Among 14 crystals that contain indium, a crystal with a band gap within 0.20 eV of 3.95 eV is sought. Each candidate is calculated in turn with HSEsol, using VASP. The structures used here had been relaxed with PBE in a previous step. Each candidate's mean atomic mass is known beforehand and is given here.

\begin{tabular}{lrr}
\hline
candidate & structure & mean atomic mass (u) \\
\hline
AlGaIn4As2P4 & Cm & 69.1 \\
AlInO3 & R3c & 38.0 \\
Sc3InN4 & P4/mmm & 38.2 \\
AlInO3 & Cm & 38.0 \\
AlIn3O6 & R3 & 46.7 \\
InAlSb2 & P-4m2 & 96.3 \\
Sc3InN4 & Cmmm & 38.2 \\
In6Sb5P & P-4m2 & 110.7 \\
GaIn2N3 & I-4m2 & 56.9 \\
ScAlInN3 & P2\_1 & 38.1 \\
Cs2InAgBr6 & Fm-3m & 96.8 \\
InBi2N3 & P-3m1 & 95.8 \\
AlGa3InAs5 & Imm2 & 72.6 \\
AlInO3 & R32 & 38.0 \\
\hline
\end{tabular}

For crystals that contain indium, earlier results indicate that the band gap is mostly smaller where the mean atomic mass is higher. The choice of candidates follows this.

1. The first candidate is In6Sb5P, with a band gap of 0.00 eV.
2. The result falls short of the target. The next candidate therefore has a lower mean atomic mass: AlInO3 (R3c) (38.0 u), which gives 3.77 eV.

This crystal satisfies the tolerance and is the one looked for, and the search concludes after two runs.